This experiment searches 15 crystals of four elements for a mean nearest-neighbour distance of 2.213 Å, allowing 0.030 Å either way. Each candidate is calculated separately with PBE, using the unnamed plane-wave code.

As a guide, the mean atomic mass of each candidate, already known, is listed in the following table.

| candidate | mean atomic mass (u) |
|---|---|
| Sc3AlGa2N6 (Cm) | 32.1 |
| Y2ScAlO6 (R3) | 34.6 |
| Sr4AlSbO8 (C2/m) | 44.8 |
| K2TaBiO6 (P4/mmm) | 56.4 |
| ScSb3Te2Se (R3m) | 106.3 |
| AlGaIn2S6 (R3) | 51.9 |
| TiTa2NbSi8 (C222) | 60.6 |
| GaInCu2Te4 (I-4) | 102.8 |
| AlIn2SbAs2 (Imm2) | 88.0 |
| GaInCu2Se4 (I-4) | 78.4 |
| AlGaTeO6 (P-42_1m) | 35.6 |
| Al2GaBN4 (Pm) | 23.8 |
| Sr3Nb2CdO9 (P-3m1) | 47.0 |
| ScNbInC (P6_3mc) | 66.2 |
| Ni6Pt2Si7Ge (Pm) | 63.2 |

Earlier results for crystals of four elements show that those with a higher mean atomic mass mostly have a larger mean nearest-neighbour distance. This guides the choice of the next candidate.

Candidate 1 is AlIn2SbAs2, giving 2.635 Å. Because the last result exceeds the target, K2TaBiO6 is taken next for its lower mean atomic mass of 56.4 u. Its result is 2.201 Å. The result matches the target of 2.213 Å within the tolerance, and this crystal is the one sought. The search ends after two runs.